The aim was to find, among 11 crystals of space group Immm, a crystal whose Debye temperature is 654 K to within 20 K. Each candidate was calculated separately using rigid-ion Morse in LAMMPS. Earlier calculations provide the mean nearest-neighbour distance for every candidate, as shown in the following table.

| candidate | mean nearest-neighbour distance (Å) |
|---|---|
| TiSi2GeO8 | 1.84 |
| SrCa2O3 | 2.36 |
| Ti2SiGeO8 | 1.87 |
| Zr2GeSnO8 | 1.97 |
| SiGe2SnO8 | 1.87 |
| Ti2GeSnO8 | 1.94 |
| Mg2NiO3 | 2.11 |
| SiSn3O8 | 1.92 |
| TiSiSn2O8 | 1.89 |
| Mg4ZnO5 | 2.11 |
| SrZn2O3 | 2.10 |

Earlier results for crystals of space group Immm show that those with a larger mean nearest-neighbour distance mostly have a lower Debye temperature, and this is used to guide the choice of candidates. For the first candidate, SiGe2SnO8, the Debye temperature comes out as 753 K. The value is too high. Moving to a larger mean nearest-neighbour distance, the next candidate was Zr2GeSnO8, with 1.97 Å, and it gave 661 K. That matches the target of 654 K, so this crystal is the one looked for.